# Search among crystals that contain tungsten for a given shear modulus

Which of 12 crystals that contain tungsten has a shear modulus of 153 GPa, within 4 GPa? The shear modulus is calculated with MACE-MPA-0 in MACE 0.3.16, one candidate at a time. Values of formation energy for the candidates are known from earlier calculations and are given in the following table.

| candidate | formation energy (eV/atom) |
|---|---|
| W2MoSi6 (Fmmm) | -0.41 |
| Nb3W2Mo (P3m1) | -0.06 |
| Rh6WMo (P-6m2) | -0.25 |
| W2Mo2Si5Ge3 (Pm) | -0.27 |
| HfW3Se8 (P1) | -0.30 |
| TiCo4W (R-3m) | -0.13 |
| VWAs2 (P-3m1) | -0.16 |
| NbW (CsCl type) | -0.04 |
| TaWMo2P4 (Pmm2) | -0.63 |
| PdPtW (Imm2) | -0.26 |
| TiAlWC (P6_3mc) | -0.48 |
| WMo3N4 (Fdd2) | -0.34 |

The selection was guided by earlier results for crystals that contain tungsten, according to which those with a higher formation energy mostly have a lower shear modulus.

For W2MoSi6, taken first, the shear modulus is found to be 192 GPa. Above target, hence a candidate with a higher formation energy: W2Mo2Si5Ge3 (formation energy -0.27 eV/atom) gives 165 GPa. A straight line through the last two results puts the target at a formation energy of about -0.21 eV/atom. Of those left, Rh6WMo comes nearest (-0.25 eV/atom) and gives 150 GPa. This result meets the target of 153 GPa, so the crystal sought has been found, after three runs.